This section searches 9 films with (11-20) faces for an ionisation energy of 6.5 eV within 0.1 eV. Each candidate is calculated in turn with HSE06@PBE in GPAW 26.7.0. The calculations start from crystal structures relaxed with PBE.

The table below collects the band gap of every candidate from earlier calculations.

```
candidate         crystal structure    film  band gap (eV)
SrCaBr4(11-20)                 R-3m   7.8 Å            4.6
LiGaAsI(11-20)                  R3m   8.3 Å            2.0
BaCO3(11-20)                    R3m   5.4 Å            5.6
Al2TeC(11-20)                   R3m  11.0 Å            1.3
ZnSiN2(11-20)                   R3m   7.6 Å            2.5
Na2TaNbO6(11-20)                R-3  11.1 Å            4.6
SnPbO2(11-20)                   R3m   3.8 Å            3.0
AlGaInAs3(11-20)               P3m1   8.3 Å            1.8
MgBeO2(11-20)                  P3m1   6.1 Å            5.1
```

Earlier results for films with (11-20) faces show that those with a larger band gap mostly have a higher ionisation energy. This guides the choice of candidates. The search starts at SnPbO2(11-20), whose ionisation energy is 5.2 eV. To bring the result up, we take a crystal with a larger band gap, namely BaCO3(11-20) at 5.6 eV. Its result is 6.7 eV. The last two results, joined by a straight line, point to a band gap of about 5.3 eV. Among the candidates left, MgBeO2(11-20) with 5.1 eV is nearest, and its result is 7.0 eV. The result for MgBeO2(11-20) moves away from the target, against the rule of thumb, so the band gap does not decide the matter on its own. To bring the result down, we take a crystal with a smaller band gap, namely SrCaBr4(11-20) at 4.6 eV. Its result is 6.5 eV. This crystal meets the target of 6.5 eV, and the search stops.